The aim is to find the biaxial strain in the (0001) plane at which GaIn2N3 (P-3m1) has a minimum optical phonon frequency of 93.1 cm⁻¹ to within 4.0 cm⁻¹, using PBEsol in VASP. We can carry out calculations at 0, +1, +2 and +3 %, and at no other settings.

At 0 % the result is 105.9 cm⁻¹. Starting from an extreme setting gave a value above the target. That leaves only the settings on one side, and +1 % comes next, at 95.5 cm⁻¹. This is close enough to 93.1 cm⁻¹, and the search ends after two runs.